Finding the pressure that gives RbScTi2O6 (I-42m) a chosen volume per atom

For RbScTi2O6 (I-42m), the volume per atom should reach 11.36 Å³, within 0.03 Å³. The pressure needed is found with r2SCAN in VASP 6.6.1. The choice is limited to 0, 2.5, 5 and 10 GPa, since runs are possible only there.

Starting at 2.5 GPa, the value is 11.22 Å³.

0 GPa comes next and gives 11.36 Å³. It was chosen because the value so far is too low and pressure lowers the volume per atom. The result is within the tolerance, and no further run is needed.